Locating a target mean nearest-neighbour distance within crystals of space group R3m

Objective: identify which of 12 crystals of space group R3m has a mean nearest-neighbour distance of 2.6375 Å, within 0.0100 Å. The mean nearest-neighbour distance is calculated for one candidate at a time with PBE+D3(BJ) in the unnamed code. Known values of mean atomic mass for all candidates:

| candidate | mean atomic mass (u) |
|---|---|
| HgPbTeSe | 153.59 |
| Ga2In2Te3S | 97.99 |
| In2TeS | 97.32 |
| Ga2In2TeS3 | 74.11 |
| Cd2PCl | 72.81 |
| CaMg2HgO4 | 44.16 |
| InSbTeSe2 | 104.42 |
| InS | 73.44 |
| ScAs3Te2Se | 86.27 |
| In4SeS3 | 79.30 |
| ScSbTe2S | 90.80 |
| ZrTeSe | 99.27 |

In earlier results for crystals of space group R3m, crystals with a higher mean atomic mass mostly also had a larger mean nearest-neighbour distance, and this is used to direct the search.

The search begins with ScAs3Te2Se, which gives 2.7473 Å.

Above target. Selecting a lower mean atomic mass: Cd2PCl, mean atomic mass 72.81 u, result 2.5377 Å.

Assuming a linear relation between the last two points gives 79.22 u. The remaining candidate closest to this in mean atomic mass is In4SeS3 (79.30 u). Its value is 2.5665 Å.

The search ends here without a candidate. According to the rule that guided it and the values computed so far, the wanted crystal would have a mean atomic mass from 79.30 u to 86.27 u, and none of the candidates not yet computed lies in that interval. Of the crystals computed, In4SeS3 came closest, at 2.5665 Å.